Which biaxial strain in the (0001) plane gives ZrMoSe4 (P-6m2) the mean nearest-neighbour distance we want?

The task is to find the biaxial strain in the (0001) plane at which ZrMoSe4 (P-6m2) has a mean nearest-neighbour distance of 2.5998 Å, within 0.0020 Å. I use LDA in SIESTA for the calculations. Runs are available at -2, -1, 0, +1 and +2 % and at no other setting.

The first calculation is at 0 %. It gives 2.6071 Å. With the value too high, I look at what we know: stretching a crystal usually moves its atoms apart. This points me to -1 %, and that run gives 2.5991 Å. This meets the target of 2.5998 Å within the tolerance, and the search stops.